Search among crystals that contain cobalt for a wanted longitudinal speed of sound

Calculations with SevenNet-0 in SevenNet were run one candidate at a time to find which of 12 crystals that contain cobalt had a longitudinal speed of sound of 4.66 km/s, within 0.07 km/s. Before the search, the mean atomic mass of every candidate was already known. The values are listed here.

```json
[
  {"candidate": "Al2Co5 (R-3m)", "mean atomic mass (u)": 49.80},
  {"candidate": "Co2NiAg (P4mm)", "mean atomic mass (u)": 71.11},
  {"candidate": "Co4Cu (Cm)", "mean atomic mass (u)": 59.86},
  {"candidate": "Zn2CdCo6Si3 (Cmmm)", "mean atomic mass (u)": 56.75},
  {"candidate": "Co2Rh (CdI2 type)", "mean atomic mass (u)": 73.59},
  {"candidate": "CoNiPd2 (P-6m2)", "mean atomic mass (u)": 82.62},
  {"candidate": "Co3Ni4Cu (P2/m)", "mean atomic mass (u)": 59.39},
  {"candidate": "FeCo3Ni3Pd (P-4m2)", "mean atomic mass (u)": 64.39},
  {"candidate": "Co2NiPtSi4 (Pm)", "mean atomic mass (u)": 60.50},
  {"candidate": "Mg3CoSi2O8 (Pmc2_1)", "mean atomic mass (u)": 22.57},
  {"candidate": "Al3Co2Ag (Cm)", "mean atomic mass (u)": 51.11},
  {"candidate": "TaCo2Ni (R-3m)", "mean atomic mass (u)": 89.38}
]
```

For crystals that contain cobalt, earlier results had shown that the mean atomic mass and the longitudinal speed of sound mostly moved in opposite directions, with a higher mean atomic mass giving a lower longitudinal speed of sound. We relied on this when choosing.

The search began with Co2NiPtSi4. Its longitudinal speed of sound was calculated as 5.60 km/s. Because the last result was too high, CoNiPd2, with a higher mean atomic mass of 82.62 u, was calculated next and gave 4.67 km/s. This crystal met the requirement, and no further candidates were checked.